Determination of the share of Se replaced by Te yielding a specified volume per atom for CdSe (zinc blende)

A volume per atom of 33.58 Å³, within 0.30 Å³, was sought for CdSe (zinc blende) by varying the share of Se replaced by Te. All runs were performed with PBE in GPAW. Runs are restricted to the settings 0, 25, 50, 75 and 100 %.

The calculation at 75 %, the first of the series, gave 34.22 Å³. The result exceeds the target. Since one run cannot indicate the direction, a further run was made at 50 %, which yielded 32.63 Å³. The search was concluded without success. Neighbouring settings 50 % and 75 % give results on either side of 33.58 Å³, but outside the tolerance. A linear estimate puts the target at roughly 65 %, while the best available result is 34.22 Å³, for 75 %.